For Ga3In5O12 (P1), the biaxial strain in the (001) plane giving a minimum direct gap of 1.24 eV within 0.01 eV is searched for, using PBE as implemented in Quantum ESPRESSO 7.5. The settings considered here are restricted to -1, 0, +1 and +2 %.

At 0 %, a value of 1.22 eV is obtained. As the value lies below the target and one run alone does not indicate the trend, −1 % is tried next, giving 1.27 eV. No setting was found that meets the target. The results for −1 % and 0 %, which are adjacent, enclose 1.24 eV, yet both lie outside the tolerance. The nearest value, 1.22 eV, is obtained with 0 %, and a straight line between the two results reaches the target at roughly −0.4 %.